A lattice parameter a of 5.9049 Å, within 0.0200 Å, is the target for a search among 12 crystals of space group I-42m that contain tellurium. Each candidate is calculated in turn with LDA in SIESTA 5.4.2.

Each candidate is listed below with its known mean atomic mass.

| candidate | mean atomic mass (u) |
|---|---|
| Cd4TeSeS2 | 90.0 |
| AlCd2AgTe4 | 108.8 |
| AlNi2AgTe4 | 95.3 |
| AlCu2AgTe4 | 96.5 |
| Ag2HgSiTe4 | 119.4 |
| CdAg2GeTe4 | 113.9 |
| In4GeBi2Te | 134.7 |
| Ga3InTe4 | 104.3 |
| CdAu2SiTe4 | 130.6 |
| CdCu2SiTe4 | 97.2 |
| Cu3SbTe4 | 102.8 |
| Zn2GaAgTe4 | 102.3 |

Among crystals of space group I-42m that contain tellurium, a higher mean atomic mass has mostly gone with a larger lattice parameter a in earlier results. The choice of candidate is guided by this. Calculation of the first candidate, Ag2HgSiTe4, yields 6.1728 Å. As the last value lies above the target, AlCd2AgTe4, with a lower mean atomic mass of 108.8 u, follows. It yields 6.3351 Å. Contrary to the rule of thumb, the value for AlCd2AgTe4 lies further from the target. The mean atomic mass is therefore not the only factor, and the search goes on. With the result too high, CdCu2SiTe4 is calculated next, as its mean atomic mass of 97.2 u is lower. The value obtained is 6.0776 Å. A lower mean atomic mass is sought because the last value is too high. The candidate AlNi2AgTe4 (95.3 u) is taken and gives 5.9188 Å. The crystal sought is thereby found, and no further candidates are examined.